### Which of the crystals that contain bromine has the wanted volume per atom?

Using tblite with GFN1-xTB, candidates from 10 crystals that contain bromine are calculated one by one until the volume per atom matches 22.8 Å³ within 0.3 Å³. Each candidate's mean atomic mass is given below. It does not need to be calculated:

```
candidate      structure  mean atomic mass (u)
Ag4Br3Cl           P-43m                  88.3
Ag2IBr              P4mm                 105.6
LiAg3Br2Cl2         P4mm                  70.2
CuAg3Br4           P-43m                  88.3
CuAgBr2           P4/mmm                  82.8
Cu2HgBr4           I-42m                  92.5
Ag3BrCl2            Immm                  79.1
AgBr         zinc blende                  93.9
Ag5Br4F           I4/mmm                  87.8
Ag3IBr2            P-3m1                 101.7
```

Among crystals that contain bromine, earlier results show that a higher mean atomic mass mostly goes with a larger volume per atom. We use this to choose the next candidate. First, Ag2IBr is calculated, giving 29.3 Å³. Too high. A lower mean atomic mass is needed, so Ag5Br4F (87.8 u) is next, giving 24.6 Å³. The last two results, joined by a straight line, point to a mean atomic mass of about 81.0 u. Of those left, CuAgBr2 with 82.8 u is nearest. It yields 22.7 Å³. This crystal matches the target of 22.8 Å³ within the tolerance, so it is the one we were looking for.